Among 10 crystals of three elements, one is sought whose band gap is 4.868 eV within 0.200 eV. Calculations with r2SCAN+D3(BJ) in GPAW 26.7.0 are run on one candidate after another. All structures had been relaxed with PBE+D3(BJ) before these calculations.

The table below gives the mean atomic mass of each candidate, which is known beforehand.

<table>
<tr><th>candidate</th><th>mean atomic mass (u)</th></tr>
<tr><td>HgPbTe2 (R3m)</td><td>166</td></tr>
<tr><td>Be4I5Br3 (P1)</td><td>76</td></tr>
<tr><td>CuBiCl4 (C2/m)</td><td>69</td></tr>
<tr><td>Al8Se5S3 (P3m1)</td><td>44</td></tr>
<tr><td>Ga2SeS (P6_3mc)</td><td>63</td></tr>
<tr><td>CuBiTe2 (P-4m2)</td><td>132</td></tr>
<tr><td>CuAgCl2 (P-4m2)</td><td>61</td></tr>
<tr><td>Mg3H4O5 (P-3m1)</td><td>13</td></tr>
<tr><td>AuSbO2 (P4mm)</td><td>88</td></tr>
<tr><td>Sr2I3Br (P3m1)</td><td>106</td></tr>
</table>

Earlier results for crystals of three elements show that those with a higher mean atomic mass mostly have a smaller band gap. We use this to choose the next candidate.

1. The search opens with Al8Se5S3, whose band gap is 1.557 eV.
2. Since the result is too low, we turn to Mg3H4O5, which has a lower mean atomic mass (13 u). It gives 4.824 eV.

This is the crystal we were looking for, so the search stops here.